Target in-plane stress for Si4Sn (Cm): search over biaxial strain in the (010) plane

At which biaxial strain in the (010) plane does the in-plane stress of Si4Sn (Cm) reach 1.054 GPa, within 0.100 GPa? We answer this with MACE-MPA-0 calculations in MACE. Runs are possible only at -1, -0.5, +0.5 and +1 %, so the answer is limited to these settings.

At -0.5 %, the first result is -0.745 GPa. The value so far is too low. Since more stretching needs more tensile stress, the next run moves to +1 %. It gives 1.424 GPa. The target lies between the results at -0.5 % and +1 %, so we run at +0.5 %, which lies between them. It gives 0.714 GPa. The search ends without a match. Settings +0.5 % and +1 % are neighbours, and their results enclose 1.054 GPa, yet both fall outside the tolerance. Closest is +0.5 % at 0.714 GPa. Linear interpolation puts the target near +0.74 %.